For MgZnSe2 (P3m1), the mean nearest-neighbour distance should come to 2.497 Å, within 0.001 Å, and the task is to find the strain along [0001] under uniaxial stress that does this. Calculations are made with PET-MAD-S 1.6+D3(BJ) in UPET. Runs are possible only at the following settings: 0, +1.5, +3 and +4.5 %.

The first run, at 0 %, gives 2.479 Å. So far the result is too low. It is known that stretching a crystal usually moves its atoms apart. That points to +3 % as the next setting, and it gives 2.497 Å. This lies within the tolerance of the target, so the search ends here.